Problem: determine the biaxial strain in the (0001) plane that gives Hf3TiC3N (R3m) a volume per atom of 11.66 Å³ ± 0.01 Å³. Method: PBEsol, as run in VASP. For this question, the available settings are -0.5, 0, +0.5 and +1 % only.

The first run, at 0 %, gives 11.49 Å³. The current value is too low, and stretching a crystal usually gives it more volume. Accordingly, +0.5 % is chosen next. It gives 11.58 Å³. A linear estimate gives about +0.94 %. The next run uses the nearest available setting, +1 %, and yields 11.66 Å³. The result lies within the tolerance of the target value, and the search stops after three runs.